## Screening yttrium-doped crystals for a target substitution energy

Which of 11 yttrium-doped crystals has a substitution energy of 2.1 eV, within 0.1 eV? We calculated the substitution energy with SevenNet-0 in SevenNet, one candidate at a time. As a starting point, the table below lists the change in volume per atom of each candidate as obtained in earlier calculations.

| candidate | crystal structure | defect | change in volume (%) |
|---|---|---|---|
| BaSnO3 | cubic perovskite | Y-doped, cell of 35 atoms | 0.35 |
| BaSrO2 | P4/mmm | Y-doped, cell of 32 atoms | −2.78 |
| SrAl2Si2 | P-3m1 | Y-doped, cell of 30 atoms | −2.31 |
| Hf3GeO8 | P-43m | Y-doped, cell of 24 atoms | 4.09 |
| ScP | rock salt | Y-doped, cell of 32 atoms | 1.53 |
| Sr2Ca2SiGe | Pmn2_1 | Y-doped, cell of 24 atoms | −0.45 |
| SrPd2Ge2 | I4/mmm | Y-doped, cell of 25 atoms | −2.11 |
| ZrHf3O8 | Pmm2 | Y-doped, cell of 24 atoms | 2.96 |
| La2O3 | Ia-3 | Y-doped, cell of 40 atoms | −1.06 |
| HfO2 | P2_1/c | Y-doped, cell of 24 atoms | 2.87 |
| ScFe2 | cubic Laves | Y-doped, cell of 24 atoms | 1.99 |

Among yttrium-doped crystals, a larger change in volume per atom has mostly been found together with a higher substitution energy in earlier results, and the selection of candidates was guided accordingly. The calculation for Y-doped Sr2Ca2SiGe, taken first, gives −0.2 eV. The value lies below the target. The next candidate, Y-doped ZrHf3O8, has a larger change in volume per atom of 2.96 % and gives 2.1 eV. The target is met by Y-doped ZrHf3O8, which gives 2.1 eV.